Which of 13 films with (11-20) faces has a surface energy of 1.94 J/m², within 0.09 J/m²? The surface energy is calculated for one candidate at a time. The calculations use PET-MAD-S 1.6 in UPET 0.3.1. Each candidate's mean nearest-neighbour distance comes from an earlier calculation. The table gathers these values.

| candidate | crystal structure | film | mean nearest-neighbour distance (Å) |
|---|---|---|---|
| CaLiGaAs2(11-20) | P3m1 | 6.2 Å | 2.538 |
| Sn2Pb3SeS4(11-20) | R3m | 6.4 Å | 2.623 |
| LiSiGe(11-20) | R3m | 9.7 Å | 2.489 |
| GaSe(11-20) | NiAs type | 3.8 Å | 2.553 |
| ZrHfTi2N4(11-20) | R-3m | 6.3 Å | 2.046 |
| GePb4C3(11-20) | P3m1 | 9.8 Å | 2.312 |
| AlCu(11-20) | WC type | 8.3 Å | 2.482 |
| GeSn5C4(11-20) | R3m | 7.5 Å | 2.175 |
| Al5P3N2(11-20) | R3m | 3.6 Å | 2.048 |
| WSi3C4(11-20) | P3m1 | 4.7 Å | 1.830 |
| Pb3Te2Se(11-20) | P-3m1 | 4.6 Å | 2.931 |
| CoPdO2(11-20) | R-3m | 8.6 Å | 1.886 |
| In2CS(11-20) | R3m | 5.7 Å | 2.235 |

For films with (11-20) faces, earlier results link two properties. When the mean nearest-neighbour distance is larger, the surface energy is mostly lower. The search follows this trend.

Start with GaSe(11-20). The calculation gives 0.10 J/m².

This lies below the target. A smaller mean nearest-neighbour distance should help. CoPdO2(11-20) is taken next, with a mean nearest-neighbour distance of 1.886 Å. The result is 1.96 J/m².

The search ends here. This crystal is the one sought.